Selection of a crystal from crystals of space group Pm for a set minimum direct gap

A search was made among 10 crystals of space group Pm for a minimum direct gap of 1.992 eV, within 0.100 eV, with each candidate calculated in turn using GLLB-SC in GPAW. Before these calculations, the structures were relaxed with r2SCAN. The mean atomic mass of each candidate was already known and is listed in the following table.

| candidate | mean atomic mass (u) |
|---|---|
| Si4GePbN8 | 36 |
| ZnCd3Te4 | 114 |
| SiGe5N8 | 36 |
| ZnAl2SnN4 | 37 |
| ZnCd3Se4 | 90 |
| Ta3VO10 | 54 |
| Sc3InO6 | 35 |
| Al3GaSb2As2 | 68 |
| ZnCd3SeS3 | 72 |
| ZnCd3S4 | 66 |

Among crystals of space group Pm, a higher mean atomic mass had been found mostly to go with a smaller minimum direct gap in earlier results. The search made use of this trend.

The first candidate was ZnCd3Te4, whose minimum direct gap came out as 1.363 eV.

As the value fell short of the target, the next candidate was ZnCd3Se4, whose mean atomic mass was lower at 90 u. The result was 1.499 eV.

To raise the result, a candidate with a lower mean atomic mass was selected, namely Al3GaSb2As2 (68 u). It gave 0.789 eV.

Against the expected tendency, Al3GaSb2As2 gave a value further from the target, so the mean atomic mass could not account for everything. Being too low, the result led to the choice of ZnAl2SnN4, a crystal with a lower mean atomic mass of 37 u, which yielded 1.981 eV.

With this result the search was complete, as the crystal met the target.